For YSc2InN4 (R3m), we look for the biaxial strain in the (0001) plane at which the band gap comes to 0.920 eV, allowing a deviation of 0.020 eV. Each run uses r2SCAN in VASP. The crystal structures used here had previously been relaxed with PBEsol. Calculations are available only at the following settings: -3.6, -2.4, -1.2 and 0 %.

We begin at 0 % and obtain 1.142 eV.

Our first choice was an extreme setting, and it produced a value that is too high. Only one side of the range is left to search. Running -2.4 % gives 0.930 eV.

With this result inside the tolerance, the search ends after two runs.